### A density target and a screen of crystals of space group P2_1/c that contain oxygen

Here the task is to pick, out of 9 crystals of space group P2_1/c that contain oxygen, one whose density is 6.21 g/cm³, within 0.07 g/cm³. Each candidate is run separately with PBEsol in VASP.

For all candidates, the mean atomic mass is known beforehand:

```
candidate  mean atomic mass (u)
ScOF                         27
VO2                          28
LaLuAl2O6                    46
VOF                          29
IrWO4                        73
La2MgTiO6                    45
La2MgZrO6                    49
NbAlO4                       31
La2ScGaO6                    49
```

Going by earlier results for crystals of space group P2_1/c that contain oxygen, those with a higher mean atomic mass mostly have a higher density. This guides which one to try.

For ScOF, the first candidate, the calculation gives 3.90 g/cm³. The value falls short, so the choice falls on La2MgTiO6, which has a higher mean atomic mass of 45 u. It gives 6.15 g/cm³. With that, the search is over, since this crystal meets the target within tolerance.